The goal is an electron affinity of 4.698 eV, within 0.060 eV, among 16 sheets that contain zirconium. The candidates are calculated one by one with r2SCAN in the unnamed plane-wave code. From previous calculations we already know the band gap of each candidate. These values are listed here.

| candidate | band gap (eV) |
|---|---|
| Zr3TiS8 | 1.06 |
| Zr2TiSe6 | 0.51 |
| ZrTiSe4 | 0.40 |
| Zr3HfS8 | 1.56 |
| ZrSe3 | 0.96 |
| ZrTi2Se6 | 0.18 |
| Zr2TeSeS2 | 0.28 |
| Zr4TeSe3S4 | 0.61 |
| ZrTe2I2 | 1.29 |
| Zr3SeS5 | 1.34 |
| Zr3SnS8 | 0.45 |
| ZrS3 | 1.55 |
| Zr2SeS3 | 1.23 |
| Zr2PtSe3S3 | 1.08 |
| ZrSe2 | 0.90 |
| ZrSnS4 | 0.67 |

Among sheets that contain zirconium, a larger band gap has mostly gone together with a smaller electron affinity in earlier results. We use this to choose the next candidate. The search begins with ZrTe2I2, at 4.296 eV. Below target. The next choice is ZrSe3, with a smaller band gap of 0.96 eV. Its result is 4.710 eV. With this result the search is complete, as this crystal is the one we set out to find.